## Searching crystals of the CsCl type for a chosen longitudinal speed of sound

A longitudinal speed of sound of 3.4 km/s, within 0.2 km/s, is wanted from one of 16 crystals of the CsCl type. Calculations with r2SCAN in VASP test the candidates one after another.

The mean atomic mass of every candidate is known in advance. It is listed below.

| candidate | mean atomic mass (u) |
|---|---|
| MgAg | 66.1 |
| TiCo | 53.4 |
| RuSi | 64.6 |
| ScNi | 51.8 |
| LuAg | 141.4 |
| YHg | 144.7 |
| SrHg | 144.1 |
| CaHg | 120.3 |
| HfRu | 139.8 |
| CsI | 129.9 |
| AlIr | 109.6 |
| TiCu | 55.7 |
| AlNi | 42.8 |
| PdSi | 67.3 |
| BaHg | 169.0 |
| SnTe | 123.2 |

For crystals of the CsCl type, earlier results show that a higher mean atomic mass mostly goes with a lower longitudinal speed of sound. This guides the choice.

The first calculation, for AlNi, gives a longitudinal speed of sound of 7.0 km/s.

This lies above the target. We move to a higher mean atomic mass and pick HfRu (139.8 u). It gives 5.1 km/s.

That is too high. So we take a crystal with a higher mean atomic mass: BaHg, at 169.0 u. It gives 2.4 km/s.

Assuming a straight line through the last two results, the target lies at a mean atomic mass of about 158.2 u. We pick YHg, whose mean atomic mass of 144.7 u is closest, and get 3.5 km/s.

The target was 3.4 km/s, and this crystal meets it. We stop after four runs.